The aim of this part of the work was to locate the pressure for which the volume per atom of ZnO (zinc blende) equals 11.28 Å³ within a tolerance of 0.03 Å³. The calculations were carried out with LDA in Quantum ESPRESSO 7.5. Since runs are possible only at 0, 2, 4 and 8 GPa, the answer is restricted to these values.

The first calculation, at 0 GPa, gives 11.36 Å³. It is known that pressure lowers the volume per atom. As the current result was too high, this pointed to 2 GPa as the next setting, and the run there gave 11.22 Å³. The search closed without success. Of the two adjacent settings 0 GPa and 2 GPa, whose results enclose the target of 11.28 Å³, 2 GPa comes nearer with 11.22 Å³, but still lies outside the tolerance, as does the other. Interpolating linearly between them gives about 1.1 GPa for the target.